At which volume per atom does the pressure of Pd (bcc) come to 0 GPa? The tolerance is 1 GPa. Runs are done with PBE0 in VASP 6.6.1. Calculations can be done for 14.614, 14.925, 15.236, 15.547, 15.858 and 16.479 Å³ and for no other settings.

The search starts at 15.858 Å³, which gives -13 GPa. Current value: too low. Since a smaller volume means a higher pressure, the search moves toward 15.236 Å³. The run at 15.236 Å³ gives -4 GPa.

A straight line through the last two runs reaches the target at about 14.96 Å³. The nearest available setting is 14.925 Å³. It gives 0 GPa. The target was 0 GPa. This result is within the tolerance. No further runs are needed.

Here are the runs, in the order in which they were done.

| volume per atom (Å³) | pressure (GPa) |
|---|---|
| 15.858 | -13 |
| 15.236 | -4 |
| 14.925 | 0 |